Tuning the lattice parameter a of Mg3Zn5O8 (Pm) by varying the share of Mg replaced by Cd

The aim was a lattice parameter a of 5.696 Å for Mg3Zn5O8 (Pm), within 0.009 Å, by varying the share of Mg replaced by Cd. Calculations used AM05 in SIESTA. Only 0, 33.3, 66.7 and 100 % are available as settings for the runs.

The first run, at 33.3 %, gives 5.677 Å. The value is too low, and one run does not show which way to go. A run at 0 % gives 5.604 Å. Since the result moved away from the target, we tried 66.7 % instead. It gives 5.722 Å. No setting met the tolerance. The target of 5.696 Å lies between the results for 33.3 % and 66.7 %, which are neighbouring settings, but neither result is close enough. The closest is 33.3 %, with 5.677 Å. A straight line between the two results reaches the target at about 47 %.